At which biaxial strain in the (010) plane does the maximum zone-centre phonon frequency without LO shift of WMo (Cmme) reach 253.8 cm⁻¹, within 2.0 cm⁻¹? EAM calculations in LAMMPS answer this. The entries for this crystal cover -2, -1, 0, +1 and +2 % and no other settings.

The search begins at 0 % with a result of 270.9 cm⁻¹. The value is above the target. With one point the direction is unknown, so the next run is at -2 %, giving 293.3 cm⁻¹. The last step went the wrong way, so +1 %, on the other side, is next. It gives 261.6 cm⁻¹. A linear estimate through the last two points gives about +1.7 %, so the next run is at +2 %. It yields 253.9 cm⁻¹. This is within the tolerance of the target, and the search ends after four runs.